At which pressure does the minimum optical phonon frequency of SiGe2 (Imm2) come to 87.7 cm⁻¹, within 0.4 cm⁻¹? Calculations with LDA in CP2K are used to answer this. No runs can be made at settings other than 0, 2, 4 and 8 GPa.

At 0 GPa, the first calculation gives 89.6 cm⁻¹.

The first run used the setting at one end of the range. Its value was too high. Only settings on one side are left, so 2 GPa is next. It gives 87.8 cm⁻¹.

This run is within the tolerance. No further settings are tried.